# Finding the pressure at which Al2AsP (R3m) reaches a target band gap

Calculations with PBE in VASP 6.6.1 are used to find the pressure at which the band gap of Al2AsP (R3m) equals 1.306 eV to within 0.010 eV. Within this work, runs are possible at 0, 2, 4 and 8 GPa and at no other settings.

The first run, at 2 GPa, gives 1.357 eV. One run does not reveal in which direction a lower value lies, so a second run is made at 8 GPa. The result is 1.212 eV. Linear estimation from the last two runs gives about 4.1 GPa. Of the available settings, 4 GPa lies nearest, and it yields 1.307 eV. This is within the tolerance, so the search ends here.